Calculations with PBEsol, run in VASP 6.6.1, can tell us at which biaxial strain in the (001) plane the strain normal to the plane of MnRh (CsCl type) comes to 2.6 %, within a tolerance of 0.2 %. The calculations can only be carried out at a fixed set of settings, namely -2, -1, +1 and +2 %.

The search opens at -1 %, with a result of 1.2 %.

The value so far is too low. Since a crystal that is stretched in a plane usually gets thinner across it, the next setting to try is -2 %, on the side this points to. It gives 2.5 %. This result is within the tolerance, which brings the search to an end.